Density of MgZn5O6 (P3m1) as a function of biaxial strain in the (0001) plane

Goal: find the biaxial strain in the (0001) plane at which the density of MgZn5O6 (P3m1) reaches 5.166 g/cm³, within 0.008 g/cm³. Calculations with CHGNet 0.3.0+D3(BJ) in the chgnet package. Only -2, -1, 0, +1 and +2 % are open for calculation.

First run at 0 % gives 5.123 g/cm³.

As stretching a crystal usually lowers its density, a value that is too low calls for a step toward -1 %. That run gives 5.170 g/cm³.

Close enough to the target of 5.166 g/cm³. Search finished.

An interpolation puts exactly 5.166 g/cm³ at roughly -0.91 %.